## Searching among crystals that contain indium for a crystal with a given minimum optical phonon frequency

The task is to pick from 8 crystals that contain indium one whose minimum optical phonon frequency is 28.1 cm⁻¹, to within 3.0 cm⁻¹. I run PET-OMat-S calculations in UPET for one candidate after another. I start from the bulk moduli found in earlier calculations, listed here for each candidate.

| candidate | bulk modulus (GPa) |
|---|---|
| ScInN2 (P4/nmm) | 177.3 |
| Sc5In2N7 (C2/m) | 180.9 |
| In2Co3Pd3Sb2 (Pmm2) | 108.5 |
| In5AsP3N (Cm) | 61.6 |
| Mn3In2Re3C2 (P-4m2) | 145.8 |
| Sr2InSbS6 (Pmm2) | 39.3 |
| Al2In4Sb3As3 (Cm) | 45.3 |
| GaIn2N3 (Pm) | 131.2 |

In earlier results for crystals that contain indium, the minimum optical phonon frequency is mostly higher when the bulk modulus is higher. This tells me which candidate to try.

The first candidate is GaIn2N3. Its minimum optical phonon frequency is 79.4 cm⁻¹. The result is above the target. Next I try Al2In4Sb3As3, whose bulk modulus is lower (45.3 GPa), and obtain 27.8 cm⁻¹. With this I have found the crystal for the target of 28.1 cm⁻¹ after two runs.